Which of 13 crystals of two elements has a mean nearest-neighbour distance of 2.20 Å, within 0.04 Å? We calculate the mean nearest-neighbour distance for one candidate at a time with PBE in VASP 6.6.1.

Each candidate's mean atomic mass is already known. It is listed below.

```json
[
  {"candidate": "CdTe", "structure": "P6_422", "mean atomic mass (u)": 120},
  {"candidate": "LaIr5", "structure": "P6/mmm", "mean atomic mass (u)": 183},
  {"candidate": "CrAl3", "structure": "Cu3Au type", "mean atomic mass (u)": 33},
  {"candidate": "ZrIr2", "structure": "cubic Laves", "mean atomic mass (u)": 159},
  {"candidate": "HfAu", "structure": "CsCl type", "mean atomic mass (u)": 188},
  {"candidate": "BeO", "structure": "rock salt", "mean atomic mass (u)": 13},
  {"candidate": "LuHg", "structure": "CsCl type", "mean atomic mass (u)": 188},
  {"candidate": "CoCu", "structure": "P-6m2", "mean atomic mass (u)": 61},
  {"candidate": "AgAu5", "structure": "C2/m", "mean atomic mass (u)": 182},
  {"candidate": "Ge3N2", "structure": "R-3m", "mean atomic mass (u)": 49},
  {"candidate": "TiGe3", "structure": "Pm-3n", "mean atomic mass (u)": 66},
  {"candidate": "DyGa2", "structure": "P6/mmm", "mean atomic mass (u)": 101},
  {"candidate": "Nb2O5", "structure": "Pmm2", "mean atomic mass (u)": 38}
]
```

For crystals of two elements, earlier results link the two properties. Those with a higher mean atomic mass mostly have a larger mean nearest-neighbour distance. The next candidate is chosen on this basis.

First candidate: ZrIr2. Result: 2.78 Å.

Too high. We pick a candidate with a lower mean atomic mass, CoCu (61 u). The result is 2.47 Å.

This is too high. So a crystal with a lower mean atomic mass is next: BeO, with 13 u. It gives 1.82 Å.

The last two results give a linear estimate: a mean atomic mass of about 41 u. Of the candidates left, Nb2O5 is closest, at 38 u. It gives 1.93 Å.

Below the target, so we move to a higher mean atomic mass. Ge3N2 has 49 u and gives 2.20 Å.

This is the one that was looked for. The search stops after five runs.